For SrCa2As2 (P-3m1), the mean nearest-neighbour distance is to be brought to 2.979 Å, within 0.004 Å, by choice of biaxial strain in the (0001) plane. Each run is a calculation with r2SCAN+D3(BJ)-ATM in the unnamed code. Admissible settings: -2.4, -1.2, 0, +1.2 and +2.4 %. No intermediate values can be computed.

The search begins at +2.4 %, where the value is 3.019 Å. With the value too high, the next setting is chosen on the side indicated by physics: stretching a crystal usually moves its atoms apart. This gives 0 %, with the result 2.977 Å. This meets the target 2.979 Å within the tolerance. The search ends, having taken two runs. Interpolation places exactly 2.979 Å at roughly +0.11 %.